The task is to find the biaxial strain in the (001) plane that brings the density of AlSb (zinc blende) to 4.116 g/cm³ within 0.009 g/cm³. To this end, calculations were performed with r2SCAN in VASP. The runs are restricted to 0, +1.5, +3 and +4.5 %, and no other settings are available.

The initial run was made at +4.5 % and produced 4.004 g/cm³. It is established that stretching a crystal usually lowers its density. Given that the value so far is too low, the next setting to examine is +3 %, and its result is 4.057 g/cm³. A linear estimate from the last two results places the target at about +1.3 %. The run was made at +1.5 %, the closest setting available, and yielded 4.115 g/cm³. The result is within the tolerance, so no further runs are required.